For TaNb4N5 (P-6m2), a density of 9.61 g/cm³ is wanted, within 0.03 g/cm³. The biaxial strain in the (11-20) plane that gives it is found from MACE-MPA-0 calculations in MACE 0.3.16. Available settings: -2.4, -1.2, 0, +1.2 and +2.4 %. No other settings can be run.

The starting point is 0 %. There, 9.48 g/cm³ is found.

The present value is too low. The side to search is set by a known relation: stretching a crystal usually lowers its density. Accordingly -1.2 % is used. It yields 9.61 g/cm³. The target of 9.61 g/cm³ is therefore reached within the tolerance. The search stops here.